### Search among crystals of space group P3m1 for a crystal with a specified density of states near the Fermi level

We searched 17 crystals of space group P3m1 for a crystal whose density of states near the Fermi level equals 0.63 states/eV per atom to within 0.02 states/eV per atom, calculating one candidate at a time with rVV10 in VASP. The following table gives the mean atomic mass of each candidate, which was available beforehand.

\begin{tabular}{lr}
\hline
candidate & mean atomic mass (u) \\
\hline
NbWTeSe3 & 106.9 \\
Ti2CrSe2S4 & 48.2 \\
AlBSbN & 43.4 \\
ReMoTe3S & 116.2 \\
Mg2FeBr5Cl & 59.9 \\
AlBAsN & 31.7 \\
TaReTeSe3 & 121.9 \\
AlBPN & 20.7 \\
WSnTe2Se2 & 119.3 \\
ScGaGe2Te5 & 99.8 \\
ReMoTe2S2 & 100.2 \\
HfWTe3S & 129.5 \\
Si2Ge2PbC & 70.1 \\
TaSi2SnC2 & 63.3 \\
In3Co2Au3 & 131.7 \\
Ti2NbSe2S4 & 52.8 \\
TaNbSi & 100.6 \\
\hline
\end{tabular}

For crystals of space group P3m1, previous results indicated that a higher mean atomic mass was mostly accompanied by a higher density of states near the Fermi level. This trend was used to choose the next candidate.

Starting with Ti2NbSe2S4, we obtained 0.39 states/eV per atom. The result was too low, so a crystal with a higher mean atomic mass was chosen next: TaNbSi, with a mean atomic mass of 100.6 u. It gave 0.49 states/eV per atom. Since the value fell short of the target, the next candidate had a higher mean atomic mass. This was HfWTe3S (129.5 u), which gave 0.37 states/eV per atom. For HfWTe3S, the value moved away from the target in spite of the rule of thumb. Other factors besides the mean atomic mass evidently played a role, and further candidates were calculated. As the last result was too low, the search moved to a higher mean atomic mass and took In3Co2Au3 (131.7 u), giving 0.64 states/eV per atom. With this result, the crystal that was looked for had been found.